Using r2SCAN in VASP 6.6.1, I searched for the pressure at which KHf2AsO6 (Amm2) has a lattice parameter c of 5.8944 Å, within 0.0080 Å. Settings other than 0, 3, 6 and 9 GPa could not be run, so only those values are covered.

At 0 GPa, the first calculation comes out at 5.9433 Å. Given that pressure usually shortens the lattice parameters and that the result is too high, 6 GPa is next. That run returned 5.8389 Å. From a linear estimate through the last two runs, the target should be near 2.8 GPa. The closest available setting, 3 GPa, gives 5.8889 Å. That matches 5.8944 Å within tolerance, so the search is done.